# On the pressure at which CuSn (NiAs type) attains a set electron mean free path at 300 K

Target: an electron mean free path at 300 K of 20.00 nm for CuSn (NiAs type), within 0.10 nm, reached by adjusting the pressure. Each run is a PBEsol calculation in the unnamed plane-wave code. Runs are restricted to the settings 0, 2, 4 and 6 GPa.

The search begins at 2 GPa, which gives 18.05 nm.

Too low. Since one run does not show which way to go, 4 GPa is tried next and gives 19.02 nm.

A straight line through the last two runs reaches the target at about 6.0 GPa. The nearest available setting, 6 GPa, gives 19.94 nm.

This is within the tolerance of the target, and the search ends.

All runs described above are listed below in the order in which they were made.

```
pressure (GPa),electron mean free path at 300 K (nm)
2,18.05
4,19.02
6,19.94
```